The task: find the biaxial strain in the (001) plane that gives AlGa2N3 (Cm) a volume per atom of 11.163 Å³, within 0.020 Å³. We calculate with PBEsol in VASP. We can run the calculation only at -1.5, -0.75, 0, +0.75 and +1.5 %.

Run one uses 0 % and yields 11.063 Å³.

Here stretching a crystal usually gives it more volume. Our result is too low, so +1.5 % is the sensible next step. It yields 11.267 Å³.

The linear estimate from the last two runs is about +0.74 %. The nearest setting we can use is +0.75 %. The result is 11.166 Å³.

We are within the tolerance now, and the search stops after three runs.